At which thickness of a hydrogen-capped film with (11-20) faces does the band gap of SiGe (wurtzite) come to 2.1 eV, within 0.1 eV? Calculations with PBEsol in GPAW 26.7.0 answer this. Runs are possible at 3.9, 5.9, 7.8 and 9.8 Å and at no other setting.

The first run, at 3.9 Å, gives 2.9 eV.

The starting setting sat at the edge of what is available, and the value it produced is too high. That leaves only settings on one side. Running 5.9 Å next gives 2.1 eV.

With this result inside the tolerance, the search for 2.1 eV is complete after two runs.